To find the biaxial strain in the (0001) plane that gives GeO2 (P3_221) a volume per atom of 14.467 Å³ (within 0.030 Å³), I ran VASP with LAK at several settings. Keep in mind that the settings are limited to 0, +1, +2 and +3 %.

At +2 %, the result was 14.260 Å³.

The value is too low. From physics, stretching a crystal usually gives it more volume. So the next run uses +3 %. The result is 14.465 Å³.

This lies within the tolerance of the target. The search took two runs.